The task is to find the thickness of a film with (110) faces at which TiFe2Si (Heusler) has a maximum lasting d-shell moment of 0.430 μB, within 0.009 μB. Calculations with PBEsol+DMFT, run in w2dynamics, provide the answer. Before these calculations, the crystal structures were relaxed with r2SCAN. The DMFT results are for the paramagnetic state at 600 K. The available runs cover 4, 6, 8 and 9.9 Å and nothing in between.

Starting from 6 Å, the calculation gives 0.468 μB. That is too high, and a single run does not show which way to go, so a second run follows at 4 Å. It gives 0.661 μB. The value moved away from the target. We turn around and try 9.9 Å, which gives 0.427 μB. This result falls inside the tolerance, and the search stops here.

Here are all the runs from this search, in the order they were carried out.

| thickness (Å) | max. lasting moment of a d shell (μB) |
|---|---|
| 6 | 0.468 |
| 4 | 0.661 |
| 9.9 | 0.427 |